Goal: which of 10 films that contain sulfur has an electron affinity of 4.42 eV, within 0.09 eV? Electron affinity calculated one candidate at a time, with SCAN in VASP. Structures were relaxed beforehand with a different method, r2SCAN. Band gap of the candidates, from earlier calculations:

```
candidate      crystal structure    film  band gap (eV)
Zr2HfS6(0001)              P-3m1   8.7 Å            1.0
ZrHfS4(100)                I-4m2  10.1 Å            1.3
Zn2TeS(11-20)                R3m   8.1 Å            2.2
YbS(001)               rock salt  11.3 Å            2.4
TlS(101)                  I4/mcm   7.7 Å            1.5
InAgS2(010)               Pna2_1  12.3 Å            1.4
Cd3SeS2(010)                Imm2  12.6 Å            1.6
Ag2SO4(010)                 Fddd  14.2 Å            1.6
ZrSeS(110)                  Imma  10.7 Å            0.9
RbKS3(100)                Cmc2_1   7.4 Å            2.0
```

Earlier results on films that contain sulfur: as the band gap rises, the electron affinity mostly falls. A larger band gap usually means a smaller electron affinity. This guides which candidate to try. First candidate: Zr2HfS6(0001). Electron affinity: 4.73 eV. The value is too high. With a larger band gap of 1.3 eV, ZrHfS4(100) is next and gives 5.10 eV. Wrong direction with ZrHfS4(100), despite its band gap. Keep searching. Over target, so larger band gap next. Candidate Cd3SeS2(010), band gap 1.6 eV. Result: 4.44 eV. That matches the target of 4.42 eV. This is the crystal we looked for.